Which shear strain between [110] and [001] brings the minimum direct gap of ZnS (zinc blende) to 1.87 eV? We accept results within 0.01 eV. Each run is done with FLEUR MaX-R8.1 at the PBEsol level. Before these calculations, all structures had been relaxed with r2SCAN. Runs can be done at 0, +2.25, +4.5 and +6.75 % and nowhere else. Any answer has to come from one of these settings.

The first run, at +6.75 %, gives 1.78 eV. Run one sat at the edge of the available settings. The value it gave was too low. So the search can only move one way from here. Next up is +2.25 %, which gives 1.95 eV. Drawing a straight line through the last two results gives about +4.4 %. The next run is at +4.5 %, the nearest option. The result is 1.87 eV. That is close enough to 1.87 eV. We stop after three runs.

This table gathers all runs described so far. Each row is one run, in order.

```json
[
  {"strain (%)": 6.75, "minimum direct gap (eV)": 1.78},
  {"strain (%)": 2.25, "minimum direct gap (eV)": 1.95},
  {"strain (%)": 4.5, "minimum direct gap (eV)": 1.87}
]
```